This section finds the share of Co replaced by In that gives LiCoO2 (R-3m) a mean nearest-neighbour distance of 2.133 Å. The tolerance is 0.040 Å. r2SCAN calculations in the unnamed plane-wave code are used. Runs are possible only at 0, 33.3, 66.7 and 100 %.

A first calculation at 100 % yields 2.203 Å. The starting setting was at the edge of the range, and its value is too high. So the search can only move one way. Next is 66.7 %, with a result of 2.016 Å. The results for 66.7 % and 100 % lie on either side of 2.133 Å. The two settings are neighbours, and both results miss the tolerance. 100 % is the closest, with 2.203 Å. A straight line between the results reaches the target at roughly 88 %.